Matching a wanted volume per atom in CaS (rock salt) by changing the pressure

At what pressure does CaS (rock salt) reach a volume per atom of 22.93 Å³, to within 0.07 Å³? I run SevenNet-l3i5 calculations in SevenNet to answer that. The available runs cover 0, 1, 2 and 4 GPa, with nothing in between.

My first run is at 0 GPa. It gives 23.36 Å³. So far the value comes out too high. I choose 1 GPa next because pressure lowers the volume per atom, and it gives 22.96 Å³. It falls within the tolerance, which ends the search after two runs.